At which biaxial strain in the (10-10) plane does the in-plane stress of NbMoN2 (P-3m1) come to -7.7 GPa, within 1.0 GPa? This is determined with PET-MAD-S 1.6 in UPET. Calculations are available for -2.4, -1.2, +1.2 and +2.4 % only.

The first calculation, at +2.4 %, results in 14.3 GPa. It is known that more stretching needs more tensile stress. As the current value is too high, +1.2 % is run next and gives 7.0 GPa. From the last two runs, a straight line suggests about -1.2 %. The closest setting available is -1.2 %, which yields -7.4 GPa. This result lies within the tolerance, so no further runs are made.